Adjusting share of Se replaced by S to reach a set volume per atom for SnBi2Se3 (Immm)

Question: at which share of Se replaced by S does the volume per atom of SnBi2Se3 (Immm) reach 27.6 Å³, within 0.2 Å³? Answered by calculations with PBE in VASP 6.6.1. Runs can be set up at 0, 33.3, 66.7 and 100 %. Intermediate settings are not possible.

Initial setting 0 %. Result: 28.4 Å³. The starting setting was the end of the available range, and its value was too high. The search can move in one direction only. Next: 33.3 %, giving 27.5 Å³. That meets the target 27.6 Å³ within tolerance. Search stopped after two runs.